For ZnHgSeS (R3m), which biaxial strain in the (0001) plane gives a strain normal to the plane of 1.304 % within 0.300 %? Calculations with Stillinger-Weber in LAMMPS answer this. Results can be obtained only for -3, -1.5, +1.5 and +3 %.

Start at +3 %. Result: −2.474 %.

The last result was too low. The next step follows because a crystal that is stretched in a plane usually gets thinner across it. It is −1.5 %, which gives 1.290 %. The result is close enough to 1.304 %. The search ends here, after two runs.